Point defects in crystals that contain scandium with a desired maximum gap near the Fermi level

Among 11 point defects in crystals that contain scandium, we seek one with a maximum gap near the Fermi level of 2.16 eV ± 0.10 eV, computing candidates in turn with LDA using Quantum ESPRESSO. The distance to the site's neighbours of each candidate is known from earlier calculations, as listed below.

| candidate | crystal structure | defect | mean distance to neighbours (Å) |
|---|---|---|---|
| ScInN2 | Pmmn | 12.5% Mg | 2.2551 |
| ScGaN2 | R-3m | Si-doped, cell of 28 atoms | 2.4878 |
| Sc2AlN3 | Cmcm | Zn-doped, cell of 24 atoms | 2.2400 |
| ScTaO4 | Pc | 12.5% F | 2.1411 |
| Sc2Al2InN5 | R3m | Co-doped, cell of 40 atoms | 2.0647 |
| ScIn3O6 | R3 | Zr-doped, cell of 40 atoms | 2.1009 |
| Sc2AlInO6 | R3 | Sn-doped, cell of 40 atoms | 2.0750 |
| ScAlN2 | R3m | C-doped, cell of 28 atoms | 2.0671 |
| Sc3In2N5 | Immm | Sn-doped, cell of 30 atoms | 2.2184 |
| YScAlN3 | P3m1 | Pb-doped, cell of 24 atoms | 2.4021 |
| Sc2InN3 | P-3m1 | 16.7% O | 2.3545 |

The choice is guided by earlier results for point defects in crystals that contain scandium: those with a larger distance to the site's neighbours mostly have a smaller maximum gap near the Fermi level.

The first candidate, Sc2InN3 with 16.7% O, gives 0.58 eV. The result falls short of the target. Next is Zr-doped ScIn3O6, with a smaller distance to the site's neighbours of 2.1009 Å, which yields 2.20 eV. This crystal is the one sought, and the search ends.